Calculations with PBEsol in GPAW determine at which biaxial strain in the (001) plane the minimum direct gap of Na2Sb2TeSe3 (Pm) comes to 1.094 eV within 0.007 eV. The available settings are limited to -3, -2, -1 and 0 %.

The first run, at 0 %, gives 0.965 eV.

Because the first run already sits at the end of the available range and its result is too low, the search continues on the one remaining side with -1 %, which yields 1.011 eV.

A linear estimate from the last two runs places the target near -2.8 %. We run the closest available setting, -3 %, and obtain 1.099 eV.

The search therefore ends after three runs, since the result falls within the tolerance.

The following table collects every run from this section, in the order of execution.

| strain (%) | minimum direct gap (eV) |
|---|---|
| 0 | 0.965 |
| -1 | 1.011 |
| -3 | 1.099 |